Among 8 crystals of space group I4/mmm, a crystal with a band gap of 0.6 eV is sought, with a tolerance of 0.1 eV. Each candidate is calculated in turn, using PBEsol in Elk 10.4.9. Each crystal structure had first been relaxed using LDA. The mean atomic mass of each candidate is already known and listed below.

| candidate | mean atomic mass (u) |
|---|---|
| Lu2MgO4 | 63 |
| NaBrF | 41 |
| KLi2BN2 | 15 |
| WGe2 | 110 |
| CsBrF | 77 |
| NaZn2In2 | 77 |
| WSi2 | 80 |
| NaZn2Al2 | 42 |

Among crystals of space group I4/mmm, a higher mean atomic mass mostly goes with a smaller band gap, as earlier results show. The search uses this to choose the next candidate.

The search starts with NaZn2Al2, which gives 0.0 eV. Being below the target, this calls for a candidate with a lower mean atomic mass. NaBrF, at 41 u, gives 0.7 eV. With this result, the target of 0.6 eV is met within the tolerance. The crystal sought has thus been found.